Which of 17 crystals that contain tellurium has a minimum direct gap of 1.598 eV, within 0.060 eV? We answer this by calculating the minimum direct gap with HSE06@PBE in GPAW, one candidate after the other. The geometries used here come from an earlier relaxation with r2SCAN+D3(BJ). The table below lists the mean atomic mass of each candidate, which is already known.

| candidate | structure | mean atomic mass (u) |
|---|---|---|
| In2TeSe | C2/m | 109.05 |
| Bi2Sb2Te5Se | R3m | 137.85 |
| Na4SrTe2F2 | P4/mmm | 52.53 |
| In6Te2Se3S | Cm | 101.09 |
| Al2TeSe | P6_3mc | 65.13 |
| BiSb3Te2Se4 | Pm | 114.53 |
| Sb6Te4Se4S | Cm | 105.93 |
| Ga6TeSe5 | Cm | 78.40 |
| Bi5AsTe5Se4 | P3m1 | 138.25 |
| Mo2TeSe2S | Pm | 84.92 |
| As4TeSeS4 | Imm2 | 63.45 |
| Sb4Te2Se3S | Cm | 101.12 |
| GaTe | R3m | 98.66 |
| Sb4Te3Se3 | Pm | 110.68 |
| Ga8Te4Se3S | P3m1 | 83.57 |
| GaInTe2 | P3m1 | 109.94 |
| W3TeSe2S3 | Cm | 103.69 |

For crystals that contain tellurium, earlier results suggest that the minimum direct gap is mostly smaller when the mean atomic mass is higher. The choice of candidates follows this trend.

Our first calculation, for In6Te2Se3S, gives a minimum direct gap of 1.009 eV.

Since the value is too low, we pick Ga8Te4Se3S, whose mean atomic mass is lower at 83.57 u. The calculation gives 0.773 eV.

With Ga8Te4Se3S, the value moved away from the target instead of toward it. The mean atomic mass alone does not decide the outcome, and we continue. Since the value is too low, we pick Na4SrTe2F2, whose mean atomic mass is lower at 52.53 u. The calculation gives 1.577 eV.

Since this matches 1.598 eV within the tolerance, the search ends with this crystal.